Using GPAW 26.7.0 with PBEsol, we vary the strain along [010] under uniaxial stress for AlIn5As6 (Cm) until its mean nearest-neighbour distance comes to 2.554 Å, within 0.001 Å. Runs are possible only at -2, -1, 0, +1 and +2 %, so the answer is limited to these settings.

The search begins at 0 %, which gives 2.557 Å. The current result is too high, and stretching a crystal usually moves its atoms apart. The search accordingly continues with −2 % and obtains 2.551 Å. Drawing a straight line through the last two points gives about −1.0 %. The nearest setting we can use, −1 %, yields 2.554 Å. The result is close enough to 2.554 Å, and no further runs are needed.